Target ionisation energy for InP (zinc blende): search over the thickness of a film with (110) faces

At which thickness of a film with (110) faces does the ionisation energy of InP (zinc blende) reach 5.379 eV, within 0.010 eV? We answer this with PBEsol calculations in Quantum ESPRESSO 7.5. Calculations can be done at 4.2, 8.3, 12.5 and 16.6 Å only.

The search begins at 16.6 Å, which gives 5.171 eV. The first run used a setting at one end of the range. Its result was too low. Only settings on one side remain, so the next run uses 12.5 Å. It gives 5.188 eV.

The direction was right, the step too short. We continue to 8.3 Å and get 5.231 eV. We go further in the same direction, to 4.2 Å. The result is 5.381 eV. The target is met within the tolerance, and the search is complete.